Among 9 crystals with the rock-salt structure, one with a volume per atom of 22.00 Å³ within 0.80 Å³ is sought. PBEsol calculations in the unnamed plane-wave code treat one candidate at a time. The mean atomic mass is already known for each candidate:

| candidate | mean atomic mass (u) |
|---|---|
| LuBi | 192 |
| IrS | 112 |
| NaH | 12 |
| LiH | 4 |
| PdGe | 90 |
| TaC | 96 |
| BiTe | 168 |
| MoBi | 152 |
| TiC | 30 |

Among crystals with the rock-salt structure, a higher mean atomic mass has mostly gone with a larger volume per atom in earlier results. The choice of the next candidate relies on this, within crystals with the rock-salt structure only.

1. A first calculation for TiC yields 9.89 Å³.
2. The next candidate, IrS, has a higher mean atomic mass of 112 u and gives 14.51 Å³.
3. This is too low, so a crystal with a higher mean atomic mass is next: BiTe, with 168 u. It gives 32.75 Å³.
4. By linear estimate from the last two results, the target lies near a mean atomic mass of 135 u. The closest remaining candidate, MoBi at 152 u, gives 22.05 Å³.

This matches the target of 22.00 Å³ within the tolerance, so the crystal is the one looked for.